Runs at different values of the pressure were performed with MACE-MPA-0 in MACE in order to bring the lattice parameter a of Hg2O (Pn-3m) to 5.249 Å, within 0.006 Å. The set of settings for which runs are possible is limited to 0, 0.5, 1, 1.5 and 2 GPa.

The search is started at 0 GPa, which yields 5.297 Å. Because pressure usually shortens the lattice parameters, and the current value is too high, the search was moved to 1 GPa. There, 5.233 Å was obtained. As the results at 0 GPa and 1 GPa lie on opposite sides of the target, 0.5 GPa is tried next, yielding 5.263 Å. No setting was found within the tolerance. The target, 5.249 Å, falls between the values for the neighbouring settings 0.5 GPa and 1 GPa, of which 0.5 GPa comes closest with 5.263 Å. A straight line between them gives the target at approximately 0.73 GPa.

A complete list of the runs, arranged in the sequence in which they were carried out, is given in the table below.

```
pressure (GPa),a (Å)
0,5.297
1,5.233
0.5,5.263
```